The task was to find the pressure that brought the lattice parameter c of CaMn2AsP (P3m1) to 6.595 Å, within 0.010 Å. Calculations were done with PBE in Quantum ESPRESSO 7.5. The search was limited to the settings for which runs were possible, namely 0, 2, 4 and 8 GPa.

Starting at 0 GPa, we obtained 6.853 Å.

Because pressure usually shortens the lattice parameters, and the value so far was too high, we moved to 4 GPa. It gave 6.712 Å.

A linear estimate from the last two runs put the target near 7.3 GPa, so we ran at 8 GPa, the closest setting available. It gave 6.599 Å.

It was within the tolerance, so the search stopped there.